At which strain along [100] under uniaxial stress does the minimum direct gap of TiWO5 (Pmc2_1) reach 0.71 eV, within 0.01 eV? PBEsol calculations in GPAW answer this. The answer is limited to the computed settings, which are -0.75, 0, +0.75 and +1.5 %.

First run: 0 %, giving 0.88 eV. Too high so far. A second run at -0.75 % fixes the direction and gives 0.97 eV.

By linear estimate from the last two runs, the target lies near +1.42 %. The run at +1.5 %, the closest setting available, gives 0.71 eV. This satisfies the tolerance. No more settings are tried.